Searching crystals that contain yttrium for a chosen longitudinal speed of sound

Here the task was to find, among 12 crystals that contain yttrium, a crystal with a longitudinal speed of sound of 6.432 km/s (tolerance 0.100 km/s). We worked through them one by one with PET-OMat-S calculations in UPET. The table below gave the volume per atom for every candidate, taken from earlier calculations.

<table>
<tr><th>candidate</th><th>volume per atom (Å³)</th></tr>
<tr><td>ErYCdAg (F-43m)</td><td>24.9</td></tr>
<tr><td>Y2Re4SiGeC2 (Amm2)</td><td>16.0</td></tr>
<tr><td>YScN2 (Imma)</td><td>13.2</td></tr>
<tr><td>Y2CdSe4 (spinel)</td><td>29.4</td></tr>
<tr><td>YBi (rock salt)</td><td>31.9</td></tr>
<tr><td>LaYNi2C4 (Pmm2)</td><td>13.1</td></tr>
<tr><td>Y2MgNiAu (Cmmm)</td><td>22.1</td></tr>
<tr><td>CsYHf2O6 (P4/mmm)</td><td>14.1</td></tr>
<tr><td>YAlIn2N4 (Cmmm)</td><td>12.3</td></tr>
<tr><td>LuYFe4 (F-43m)</td><td>15.4</td></tr>
<tr><td>Y2ScInN4 (P2/m)</td><td>13.5</td></tr>
<tr><td>Y2MgAu2Sn (P3m1)</td><td>23.9</td></tr>
</table>

Earlier work on crystals that contain yttrium had shown that a larger volume per atom mostly meant a lower longitudinal speed of sound, so we chose accordingly.

The first candidate was Y2MgAu2Sn, and its longitudinal speed of sound came out as 3.359 km/s. The value was too low. Next came LaYNi2C4, a crystal with a smaller volume per atom (13.1 Å³), and it gave 6.245 km/s. We drew a straight line through the last two points, which hit the target at a volume per atom of about 12.4 Å³. The closest remaining candidate was YAlIn2N4 (12.3 Å³), and it came out at 6.451 km/s. That matched 6.432 km/s, which made this the crystal we had been after.